### Finding the right shear modulus among crystals of space group Pm-3m

Goal: find which of 12 crystals of space group Pm-3m has a shear modulus of 37.8 GPa, within 2.0 GPa. We calculate the shear modulus one candidate at a time with PBEsol in VASP. Earlier calculations give the formation energy for all candidates, collected in this table.

```
candidate  formation energy (eV/atom)
Cs3KF4                         -2.655
LaSc3As4                       -1.306
Sr4TeO3                        -1.966
Cd4SO3                         -0.803
Sc3GaPb                        -0.207
In4C3N                          1.132
Co3PbN                          0.108
Cs3NaF4                        -2.556
Cs3LiF4                        -2.481
Pb4Se3S                        -0.526
Rb4ICl3                        -1.853
La4PSe3                        -1.948
```

For crystals of space group Pm-3m, past results show formation energy and shear modulus mostly rising together: a higher formation energy, a higher shear modulus. That steers the search.

First candidate: Cd4SO3, with a shear modulus of 46.1 GPa. The last result is above the target, so the search moves to a lower formation energy. LaSc3As4, with -1.306 eV/atom, gives 49.0 GPa. That went the wrong way for LaSc3As4. Formation energy clearly isn't the whole story, but the search goes on. Since the value exceeds the target, the next candidate is La4PSe3, whose formation energy is lower at -1.948 eV/atom. Its result is 41.2 GPa. A straight line through the last two results puts the target at a formation energy of about -2.228 eV/atom. Of those left, Cs3LiF4 (-2.481 eV/atom) is closest, and it gives 12.2 GPa. The linear estimate points to a formation energy of about -2.010 eV/atom. Closest among the rest is Sr4TeO3, with -1.966 eV/atom. Result: 38.9 GPa. That matches 37.8 GPa within the tolerance, so this is our crystal.